We seek the strain along [010] under uniaxial stress at which In2S3 (Cc) has a volume per atom of 26.647 Å³, within 0.010 Å³. The calculations use HSE06 in VASP 6.6.1. We can run the calculation at -4.5, -3, -1.5 and 0 %, and at no other setting.

The search begins at 0 %. This gives 26.773 Å³. The value so far is too high. We know that stretching a crystal usually gives it more volume. The next setting is therefore -3 %. It gives 26.671 Å³. The step helped, but not enough. We continue to -4.5 %. This gives 26.619 Å³. The target 26.647 Å³ lies between the results for -4.5 % and -3 %. No setting exists between these two. Neither result is within the tolerance. The best available is -3 %, giving 26.671 Å³. A line through both results meets the target at roughly -3.7 %.